Which of 13 crystals of space group P-4m2 has a longitudinal speed of sound of 6.42 km/s, within 0.10 km/s? We calculate the longitudinal speed of sound for one candidate at a time with PET-MAD-S 1.6 in UPET.

Known mean atomic mass of each candidate:

| candidate | mean atomic mass (u) |
|---|---|
| Al2SbP | 51.67 |
| InBP2 | 46.89 |
| Hg6Te5S | 156.13 |
| AlGa3P4 | 45.01 |
| In2SbP | 95.59 |
| YGaN2 | 46.66 |
| Ga2SbP | 73.05 |
| ScAlP2 | 33.47 |
| Ga3AgAs2Te2 | 90.26 |
| Al4Sb3As | 68.52 |
| Cs2AgBiSb2 | 137.70 |
| HgCdSe2 | 117.74 |
| InAlSb2 | 96.33 |

Earlier results for crystals of space group P-4m2 show that those with a higher mean atomic mass mostly have a lower longitudinal speed of sound. This guides the choice. First candidate: YGaN2. Result: 6.08 km/s. The result is below the target. Next is ScAlP2, whose mean atomic mass is lower, at 33.47 u. It gives 6.42 km/s. The search is complete. This is the crystal it was looking for.